At what biaxial strain in the (0001) plane does the band gap of Ag3AuI4 (P3m1) come to 2.57 eV, within 0.01 eV? Calculations with PBE0@PBE in GPAW provide the answer. The geometry of each crystal comes from a prior relaxation with PBE+D3(BJ). I could run the calculations only at the following settings: -1.5, -1, -0.5 and 0 %.

The starting point was 0 %, where the value came out as 2.59 eV. Since the first result, taken at the outermost setting, was too high, only one direction was left to explore. The next run used -1 % and returned 2.54 eV. The last two runs, joined by a straight line, point to about -0.40 %. I therefore calculated at -0.5 % and obtained 2.57 eV. With this value inside the tolerance, I ended the search, having made three runs.